Searching crystals that contain arsenic for a chosen Debye temperature

The task is to find, among 11 crystals that contain arsenic, a crystal whose Debye temperature is 350.15 K, to within 10.00 K. Each candidate is calculated in turn with PBEsol in the unnamed code.

Each candidate's mean atomic mass is known in advance. The values are as follows.

```
candidate,structure,mean atomic mass (u)
Al4AsP3,R3m,34
GaIn6As7,R3,92
TiVAs,P4/nmm,58
Li9Sb2As,Immm,32
Zn2Si2SbAs3,C2,67
In2BAsP2,Cm,63
In2SbAs,Pmm2,107
In6SbAsP4,C222,84
In3AsN2,I-4m2,75
In2SbAs,Pmn2_1,107
In2BiAs,P-4m2,128
```

Among crystals that contain arsenic, earlier results show a general pattern: where the mean atomic mass is higher, the Debye temperature is mostly lower. This helps guide the search. First we calculate In3AsN2 and obtain 256.21 K. Below the target: a lower mean atomic mass is needed, and TiVAs, at 58 u, gives 463.20 K. A linear estimate from the two most recent results suggests a mean atomic mass of roughly 67 u. The closest candidate left is Zn2Si2SbAs3, at 67 u, which yields 336.34 K. Joining the last two results with a straight line points to a mean atomic mass near 66 u. The closest remaining candidate is In2BAsP2, at 63 u, which yields 348.09 K. With this result the search ends: this crystal is the one that was looked for.